### Matching a required phonon-limited resistivity at 300 K within crystals that contain titanium

The task is to find, among 10 crystals that contain titanium, one whose phonon-limited resistivity at 300 K is 14.8 μΩ cm within 2.0 μΩ cm. The phonon-limited resistivity at 300 K comes from PBEsol calculations in the unnamed plane-wave code, run for one candidate at a time. The table lists the Drude plasma energy for each candidate, as obtained in earlier calculations.

| candidate | Drude plasma energy (eV) |
|---|---|
| TiTaB2 (P4/mmm) | 6.33 |
| TiTaW2 (P4/mmm) | 8.03 |
| ScTi5 (P-62m) | 2.92 |
| TiNbAl2 (I-4m2) | 3.82 |
| TiW2 (CdI2 type) | 6.08 |
| Ti2NiMo (P4/mmm) | 4.51 |
| HfTiSi4 (F222) | 5.39 |
| TiTaRuW (F-43m) | 5.41 |
| Ti2AsC (R-3m) | 4.40 |
| Ti2TaC3 (P-3m1) | 5.23 |

In earlier results for crystals that contain titanium, the Drude plasma energy and the phonon-limited resistivity at 300 K mostly move in opposite directions. A higher Drude plasma energy therefore points to a lower phonon-limited resistivity at 300 K, and that guides the choice. For TiNbAl2, the first candidate, the result is 29.9 μΩ cm. To bring the value down, the next candidate has a higher Drude plasma energy: Ti2AsC (4.40 eV). The result is 67.8 μΩ cm. The value for Ti2AsC went away from the target despite its Drude plasma energy, so that property alone does not settle it. The search goes on from here. To bring the value down, the next candidate has a higher Drude plasma energy: TiTaW2 (8.03 eV). The result is 12.2 μΩ cm. To bring the value up, the next candidate has a lower Drude plasma energy: TiW2 (6.08 eV). The result is 14.5 μΩ cm. This is close enough to 14.8 μΩ cm, and the search ends here after four runs.